Which of the crystals that contain silver has the wanted maximum zone-centre phonon frequency without LO shift?

Which of 11 crystals that contain silver has a maximum zone-centre phonon frequency without LO shift of 150.5 cm⁻¹, to within 7.0 cm⁻¹? We calculate the maximum zone-centre phonon frequency without LO shift for one candidate at a time, using HSE06 in the unnamed plane-wave code. For each candidate, the mean nearest-neighbour distance has been calculated before, and we gather these values in the table below.

```json
[
  {"candidate": "ZnAg2SnS4", "structure": "I-4", "mean nearest-neighbour distance (Å)": 2.417},
  {"candidate": "Mg2GaAgTe4", "structure": "I-42m", "mean nearest-neighbour distance (Å)": 2.699},
  {"candidate": "CuAg", "structure": "Pmmn", "mean nearest-neighbour distance (Å)": 2.699},
  {"candidate": "SrCuAgGe2", "structure": "I-4m2", "mean nearest-neighbour distance (Å)": 2.696},
  {"candidate": "Ag3Pd", "structure": "I4/mmm", "mean nearest-neighbour distance (Å)": 2.866},
  {"candidate": "LiAgB2O4", "structure": "I-4", "mean nearest-neighbour distance (Å)": 1.675},
  {"candidate": "SrAgGe3", "structure": "I4mm", "mean nearest-neighbour distance (Å)": 2.787},
  {"candidate": "AlCd2AgSe4", "structure": "I-42m", "mean nearest-neighbour distance (Å)": 2.500},
  {"candidate": "SrGa2Ag3", "structure": "P6/mmm", "mean nearest-neighbour distance (Å)": 2.848},
  {"candidate": "Ag5Sn", "structure": "R32", "mean nearest-neighbour distance (Å)": 2.954},
  {"candidate": "CoAg3", "structure": "Cu3Au type", "mean nearest-neighbour distance (Å)": 2.866}
]
```

Earlier results for crystals that contain silver show that mean nearest-neighbour distance and maximum zone-centre phonon frequency without LO shift mostly move in opposite directions, so that a larger mean nearest-neighbour distance tends to go with a smaller value of maximum zone-centre phonon frequency without LO shift. We use this to guide the choice among the candidates. We start with ZnAg2SnS4, for which the calculation gives 346.3 cm⁻¹. We are above the target and therefore move to a larger mean nearest-neighbour distance. For CuAg, at 2.699 Å, we find 186.7 cm⁻¹. Joining the last two results by a straight line, we expect the target near a mean nearest-neighbour distance of 2.763 Å. The closest remaining candidate is SrAgGe3, at 2.787 Å, which yields 218.2 cm⁻¹. This time the rule of thumb fails: SrAgGe3 lies further from the target than before, so the mean nearest-neighbour distance cannot be all that counts. The search continues. We are above the target and therefore move to a larger mean nearest-neighbour distance. For CoAg3, at 2.866 Å, we find 173.8 cm⁻¹. The value lies above the target, so the next candidate should have a larger mean nearest-neighbour distance. We take Ag5Sn, with 2.954 Å, and obtain 152.7 cm⁻¹. This crystal is therefore the one we were looking for.